Crystals that contain phosphorus: selection by effective hole mass

The 13 crystals that contain phosphorus considered here are calculated one at a time with r2SCAN+D3(BJ) in GPAW, until one gives an effective hole mass of 0.29 mₑ within 0.01 mₑ. The geometries were taken from an earlier relaxation with PBEsol.

Values of the band gap from earlier calculations are given for each candidate in the table below.

```
candidate	structure	band gap (eV)
Al3As2P	I-4m2	1.8
Al3InP4	P-4m2	1.9
In3AsP2	Imm2	0.7
InBAsP	Pmn2_1	0.4
GaBP2	P3m1	0.5
Al3AsP2	Imm2	1.8
GaBSbP	P3m1	0.9
Al4As3P	P-43m	1.7
ZnGeP2	I-42d	1.4
Ga3AsP2	Imm2	1.7
Ga6SbAs3P2	Cm	0.7
Al3Ga3As4P2	Cm	1.7
Na6BiP	P-6m2	0.4
```

In earlier results for crystals that contain phosphorus, those with a larger band gap have mostly shown a larger effective hole mass. The search makes use of this. For InBAsP, the first candidate, the effective hole mass comes out at 0.22 mₑ. The value lies below the target, so GaBSbP, whose band gap of 0.9 eV is larger, is calculated next, giving 0.24 mₑ. The result falls short of the target. The next candidate is therefore ZnGeP2, whose band gap is larger at 1.4 eV, and it yields 0.23 mₑ. The result for ZnGeP2 moved away from the target, against the rule of thumb, so the band gap evidently does not decide the matter alone. With the result below the target, Al3InP4 follows, having a band gap of 1.9 eV, which is larger. Its result is 0.34 mₑ. The value lies above the target, so Al4As3P, whose band gap of 1.7 eV is smaller, is calculated next, giving 0.29 mₑ. With the target of 0.29 mₑ met within the tolerance, the search ends here, after five runs, with this crystal.